**Pressure needed for a given band gap in GeTe (R3m)**

At which pressure does GeTe (R3m) reach a band gap of 0.085 eV, within 0.040 eV? Runs with SCAN in VASP answer this. We can compute at 0, 1.5, 3 and 6 GPa, and at no setting in between.

Starting at 0 GPa: 0.439 eV. Starting at an end of the range gave a value that was too high. That leaves settings on one side only. The next run uses 1.5 GPa and gives 0.310 eV. Straight-line estimate: 4.1 GPa. Next run at 3 GPa, the nearest available, returns 0.196 eV. The last step helped but fell short. Going on to 6 GPa gives 0.000 eV. 3 GPa and 6 GPa are adjacent settings whose results enclose 0.085 eV. Neither is within tolerance, so the search stops without a match. 6 GPa is nearer, at 0.000 eV. By linear interpolation the target would be reached at about 4.7 GPa.